## Screening crystals of space group Cm for a target electronic permittivity

Using r2SCAN in the unnamed plane-wave code, candidates from 11 crystals of space group Cm are calculated in turn to find an electronic permittivity of 7.280, within 0.100. The candidates, with minimum direct gap as known from earlier calculations:

```
candidate    minimum direct gap (eV)
Mg2PbTe2Se                       1.8
MgCu2SiSe3S                      1.5
YScO3                            4.4
BaSrTi2O6                        2.9
HfSnO4                           3.6
YAlGa4N6                         2.7
CaMg3Se4                         3.2
Al2SiGeO7                        4.6
Sc3AlBN5                         1.6
Sc3AlInN5                        1.8
ZnCu2SiSeS3                      1.4
```

In crystals of space group Cm, minimum direct gap is a useful guide, since earlier results mostly pair a larger minimum direct gap with a lower electronic permittivity.

The search begins with Al2SiGeO7, whose electronic permittivity is 3.000.

That is below the target, so the next candidate should have a smaller minimum direct gap: Sc3AlBN5, whose minimum direct gap is 1.6 eV. It gives 7.346.

Close enough to 7.280, so this crystal is the one looked for.